For In2Se2S (P3m1), the pressure is sought at which the volume per atom comes to 23.3 Å³, within 0.2 Å³. Each run is a calculation with MACE-MPA-0+D3(BJ) in MACE 0.3.16. The set of settings at which calculations were possible is limited to 0, 1.5, 3 and 6 GPa.

A first run is made at 3 GPa, giving 22.7 Å³.

At this stage the result is too low. It is known that pressure lowers the volume per atom, and the search therefore moves to 0 GPa. This setting gives 24.9 Å³.

A straight line through the last two results reaches the target at about 2.2 GPa. The nearest available setting is 1.5 GPa, which gives 23.3 Å³.

The result is therefore within the tolerance, and the search concludes.